Worked solution: a target maximum zone-centre phonon frequency without LO shift among crystals that contain tellurium

Question: which of these 10 crystals that contain tellurium reaches a maximum zone-centre phonon frequency without LO shift of 354.9 cm⁻¹, within 8.0 cm⁻¹? I answer it by calculating candidates one by one with PBE in GPAW.

Earlier calculations give the volume per atom of each candidate, as listed below.

| candidate | volume per atom (Å³) |
|---|---|
| HgTe (wurtzite) | 36.8 |
| MgTe (zinc blende) | 34.4 |
| Pb2TeSe (P3m1) | 40.9 |
| ScCuTe2 (P3m1) | 26.3 |
| CaGa2GeTe (P6_3mc) | 27.2 |
| KLiTe (P4/nmm) | 30.3 |
| RbCuTe (P4/nmm) | 30.3 |
| In2Te3 (Imm2) | 37.8 |
| CaTiTeO2 (P4/mmm) | 18.3 |
| Zn2TeS (R3m) | 24.6 |

Earlier results for crystals that contain tellurium show that those with a larger volume per atom mostly have a lower maximum zone-centre phonon frequency without LO shift. I use this to choose the next candidate.

My first choice is Pb2TeSe, which gives 113.5 cm⁻¹.

Since that falls short, I pick CaTiTeO2, with the smaller volume per atom of 18.3 Å³. Its result is 357.1 cm⁻¹.

This crystal meets the requirement, and the search ends.